A survey of films with (110) faces in search of a wanted electron affinity

To find a crystal among 9 films with (110) faces whose electron affinity is 2.7 eV, within 0.1 eV, we run PBE calculations in GPAW for one candidate at a time. The crystal structures had been relaxed beforehand with PBEsol.

The table below lists the band gap of each candidate, taken from earlier calculations.

| candidate | crystal structure | film | band gap (eV) |
|---|---|---|---|
| Li4PC2N3(110) | Amm2 | 8.0 Å | 3.0 |
| MgO(110) | rock salt | 7.4 Å | 2.0 |
| GaBi(110) | – | 9 Å, Bi at the surface | 0.2 |
| SnS2(110) | I-42d | 6.1 Å | 1.1 |
| MgCdS2(110) | P4/mmm | 13.3 Å | 0.2 |
| GaN(110) | zinc blende | 11.3 Å | 1.7 |
| Li3Sb(110) | Fm-3m | 6.9 Å | 0.6 |
| Na2PS3(110) | C2/m | 16.7 Å | 2.8 |
| AgCl(110) | rock salt | 15.4 Å | 0.9 |

Since earlier results for films with (110) faces show that a larger band gap mostly goes with a smaller electron affinity, this trend serves as a guide in the search.

The first candidate is Li4PC2N3(110), and its electron affinity comes out as 1.8 eV.

The result is too low. Following the rule of thumb, we pick MgO(110), which has a smaller band gap of 2.0 eV, and obtain 2.6 eV.

This crystal is the one we were looking for, found after two runs.